Which of the crystals of four elements has the formation energy we need

The question was which of these 10 crystals of four elements reaches a formation energy of -1.662 eV/atom, give or take 0.090 eV/atom. I worked through them one by one with PBEsol in SIESTA. Earlier calculations give the volume per atom for each candidate, as follows:

```json
[
  {"candidate": "KLaHf2O6 (I-42m)", "volume per atom (Å³)": 13.463},
  {"candidate": "Co4NiPdS8 (F-43m)", "volume per atom (Å³)": 14.617},
  {"candidate": "CoPt3Si3Ge (Pm)", "volume per atom (Å³)": 14.383},
  {"candidate": "In3CuTe2S3 (P-62m)", "volume per atom (Å³)": 33.584},
  {"candidate": "Si2Ge4Sn3C (Cm)", "volume per atom (Å³)": 23.124},
  {"candidate": "In4SbP2N (P-4m2)", "volume per atom (Å³)": 24.913},
  {"candidate": "ScAgSO (P3m1)", "volume per atom (Å³)": 17.539},
  {"candidate": "Li4AlGa3O8 (C2)", "volume per atom (Å³)": 11.191},
  {"candidate": "Hf4Ti2C3N3 (Pm)", "volume per atom (Å³)": 11.174},
  {"candidate": "Al4CoNiPt2 (Pm)", "volume per atom (Å³)": 13.181}
]
```

I chose with one rule in mind: for crystals of four elements, earlier results show the volume per atom and the formation energy mostly rise together, so a larger volume per atom points to a higher formation energy. First up was Al4CoNiPt2, at -0.778 eV/atom. The result exceeded the target, and a candidate with a smaller volume per atom was chosen, Hf4Ti2C3N3 at 11.174 Å³. This gave -1.620 eV/atom. That makes this the crystal I was after, matching -1.662 eV/atom closely enough.